## Which of the crystals of space group I-4m2 had the isotopically pure lattice thermal conductivity at 300 K we wanted

Among 12 crystals of space group I-4m2, we looked for a crystal whose isotopically pure lattice thermal conductivity at 300 K came to 86.85 W/(m K), to within 4.00 W/(m K), running PBEsol in Quantum ESPRESSO for one candidate at a time.

Earlier calculations had already given us the Debye temperature of all the candidates. They are listed here.

| candidate | elastic Debye temperature (K) |
|---|---|
| ScAl2N3 | 671.34 |
| B3AsN2 | 1133.35 |
| TiSiO4 | 763.71 |
| NbGaO4 | 445.51 |
| AlB2N3 | 1361.41 |
| Al3As2P | 420.87 |
| Al2InAsP2 | 378.48 |
| AlGa2N3 | 680.15 |
| Al2GaN3 | 774.00 |
| AlB2AsP2 | 678.92 |
| Al2GaAsP2 | 437.43 |
| Al2BAsP2 | 525.19 |

Among crystals of space group I-4m2, earlier results showed a higher Debye temperature mostly going with a higher isotopically pure lattice thermal conductivity at 300 K, and that guided which candidate we picked. We started with Al2GaAsP2, which gave 38.54 W/(m K). It was too low, so we went for a crystal with a higher Debye temperature. That was AlB2AsP2, at 678.92 K, and it came out at 115.64 W/(m K). We drew a straight line through the last two points, which hit the target at a Debye temperature of about 588.74 K. The closest remaining candidate was Al2BAsP2 (525.19 K), and it came out at 24.30 W/(m K). From the last two results, a straight line gave about 630.46 K as the Debye temperature to aim for. Among the remaining crystals ScAl2N3 was closest, at 671.34 K, and it gave 89.13 W/(m K). This was the crystal we wanted, so we stopped there.